Problem: at which biaxial strain in the (100) plane does the volume per atom of SnSiO4 (P2) reach 14.29 Å³, to within 0.05 Å³? We answer this with MACE-MPA-0 calculations in MACE 0.3.16. Keep in mind that calculations are available only at -2.4, -1.2, 0, +1.2 and +2.4 %, so the answer has to be one of these settings.

The calculation at 0 % comes out at 14.79 Å³. So far the result is too high. Recall that stretching a crystal usually gives it more volume. Following that, we try -2.4 % next and obtain 14.30 Å³. With 14.30 Å³ at -2.4 %, we are within the tolerance, so the search ends here.